### Finding the biaxial strain in the (100) plane at which InAuO (Cmme) reaches a target density

We sought the biaxial strain in the (100) plane at which the density of InAuO (Cmme) reaches 9.27 g/cm³, within 0.01 g/cm³, using PBEsol calculations in VASP. Only the settings -3, -2, -1 and 0 % are accessible in the present set of runs.

Our initial setting of 0 % gives 9.20 g/cm³.

At this stage the result was too low. It is known that stretching a crystal usually lowers its density, so −1 % was chosen next, giving 9.27 g/cm³. No further settings were tried, as this value falls within the tolerance. The search thus required two runs.